Calculations with PBEsol in GPAW were run one candidate at a time to find which of 15 crystals that contain hydrogen gives a volume per atom of 33.09 Å³ within 0.40 Å³.

For all candidates, the mean atomic mass was available beforehand, as listed below.

<table>
<tr><th>candidate</th><th>structure</th><th>mean atomic mass (u)</th></tr>
<tr><td>BaV2H2</td><td>P-3m1</td><td>48.2</td></tr>
<tr><td>V2H</td><td>C2/m</td><td>34.3</td></tr>
<tr><td>MnInH3</td><td>R3m</td><td>34.6</td></tr>
<tr><td>CsK2TeH</td><td>P4/mmm</td><td>67.9</td></tr>
<tr><td>CuPbH3</td><td>cubic perovskite</td><td>54.8</td></tr>
<tr><td>Mg2OsH6</td><td>Fm-3m</td><td>27.2</td></tr>
<tr><td>Ca2HgH6</td><td>I4/mmm</td><td>31.9</td></tr>
<tr><td>TiCdH3F3</td><td>Pmmm</td><td>27.5</td></tr>
<tr><td>MnH4Br2O2</td><td>C2/m</td><td>27.9</td></tr>
<tr><td>NaPTeH2O3</td><td>Cm</td><td>28.9</td></tr>
<tr><td>Ba3ReH7</td><td>P6_3/mmc</td><td>55.0</td></tr>
<tr><td>YH3O3</td><td>P6_3</td><td>20.0</td></tr>
<tr><td>GeH4</td><td>Cmcm</td><td>15.3</td></tr>
<tr><td>SrReH9</td><td>P6_3/mmc</td><td>25.7</td></tr>
<tr><td>K2MgZnH6</td><td>Fm-3m</td><td>17.4</td></tr>
</table>

The candidates were ordered using a trend found in earlier results for crystals that contain hydrogen: those with a higher mean atomic mass mostly had a larger volume per atom. A first calculation for GeH4 returned 7.86 Å³. Since the value fell short of the target, CsK2TeH was chosen for its higher mean atomic mass of 67.9 u. The result was 33.28 Å³. This crystal matched the requirement, and the search ended after two runs.